# Setting the change in volume per atom of ZrPbSeO2 (P4/mmm) by adjusting the pressure

The question here is at which pressure the change in volume per atom of ZrPbSeO2 (P4/mmm) reaches -4.076 %, to within 0.300 %. We answer it with PBEsol calculations in Quantum ESPRESSO 7.5. We can run calculations at 2.5, 5, 7.5 and 10 GPa and at no other settings.

Starting at 10 GPa, the result is -7.692 %. The first setting tried sits at the edge of the range, and the result was too low. Only settings on one side are left to try. 7.5 GPa comes next and yields -6.076 %.

A straight line through the last two runs reaches the target at about 4.4 GPa. The nearest available setting is 5 GPa, which gives -4.283 %. The result lies within the tolerance, which ends the search after three runs.